This workflow looks for the strain along [111] under uniaxial stress that brings the mean nearest-neighbour distance of Fe (bcc) to 2.349 Å, with a tolerance of 0.003 Å. The calculations use LDA in GPAW. Calculations are possible at -2.4, -1.6, -0.8 and 0 %. Settings in between these values are not covered.

The starting point is 0 %, and the result there is 2.388 Å.

A result that is too high can be corrected with a known relation, namely that stretching a crystal usually moves its atoms apart. Following it, the search continues at −0.8 %, which gives 2.369 Å.

The last two results define a straight line that reaches the target at about −1.64 %. Since the closest setting available is −1.6 %, the next run uses it and gives 2.350 Å.

The search is complete after three runs, because this value is within the tolerance.